Finding the strain along [010] under uniaxial stress that sets the uniaxial stress of ReW3 (Immm)

At what strain along [010] under uniaxial stress does the uniaxial stress of ReW3 (Immm) reach 2.68 GPa, to within 0.60 GPa? We answer this with calculations using PBEsol in SIESTA. We are restricted to the settings -1.6, -0.8, +0.8 and +1.6 %, since runs are possible at these and at no others.

A first calculation at −0.8 % yields −3.15 GPa. It is known that more stretching needs more tensile stress. With the present result too low, that points us towards +0.8 %, and the calculation there gives 3.01 GPa. This is within the tolerance, so the search stops here.